The aim here is to find which of 15 crystals that contain aluminium has a shear modulus of 43.75 GPa within 5.00 GPa, calculating the shear modulus with MACE-MPA-0 in MACE 0.3.16 for one candidate at a time.

For each candidate, the volume per atom is already known from previous calculations and is shown below.

\begin{tabular}{lr}
\hline
candidate & volume per atom (Å³) \\
\hline
LaLuSc2Al4O12 (C2/m) & 11.4 \\
ZrAlN (P31m) & 13.4 \\
AlGaO3 (R32) & 9.3 \\
Al4GaAs5 (Cm) & 23.4 \\
ScAl6GaN8 (C2/m) & 9.1 \\
AlGa3Au2 (Pn-3m) & 19.5 \\
AlGaTlP3 (P3m1) & 22.9 \\
Ti3Al2MoN2 (P3m1) & 13.1 \\
Al3FeO6 (R3) & 9.2 \\
Sc5AlN6 (C2/m) & 11.0 \\
Ta4Al11Ru (C222) & 15.4 \\
Mn6ZnAlC2 (P4/mmm) & 11.4 \\
AlGaInSbAs2 (C2) & 27.4 \\
Ti3Al (Fm-3m) & 16.2 \\
Zn2Al7 (P-31m) & 16.3 \\
\hline
\end{tabular}

For crystals that contain aluminium, previous results indicate that the shear modulus is mostly lower when the volume per atom is larger, and the search made use of this.

Starting with AlGa3Au2, the calculation yields 19.99 GPa. As the result falls short of the target, Zn2Al7, with a smaller volume per atom of 16.3 Å³, is calculated next and gives 20.36 GPa. To raise the value, the search moves to a smaller volume per atom and takes Ti3Al2MoN2 (13.1 Å³), which gives 111.17 GPa. Drawing a straight line through the last two points gives a volume per atom of roughly 15.5 Å³ for the target, and the nearest remaining candidate, Ta4Al11Ru (15.4 Å³), yields 88.49 GPa. To bring the value down, the search moves to a larger volume per atom and takes Ti3Al (16.2 Å³), which gives 35.09 GPa. No untried candidate lies in the range where the search now points. The results so far, read together with the guiding rule, indicate a volume per atom between 15.4 Å³ and 16.2 Å³ for the wanted crystal, and every candidate not yet computed lies outside it. The search therefore concludes here, with Ti3Al at 35.09 GPa as the closest result.